Finding the thickness of a film with (10-10) faces that gives ZnSe (wurtzite) a chosen band gap

For ZnSe (wurtzite), we look for the thickness of a film with (10-10) faces that gives a band gap of 2.64 eV, to within 0.03 eV. Each run is an HSE06@PBE calculation in GPAW 26.7.0. Before these calculations, the structures were relaxed with a different method, r2SCAN. Only the settings 3.5, 6.9, 10.4 and 13.8 Å are open to calculation, and no values in between can be tried.

Our first calculation is made at 10.4 Å. It gives 2.71 eV. Too high, then. One point says nothing about direction, so we add a run at 3.5 Å and obtain 3.33 eV. Wrong direction, then. At 13.8 Å, on the other side, the result is 2.63 eV. This is within the tolerance, and the search ends here after three runs.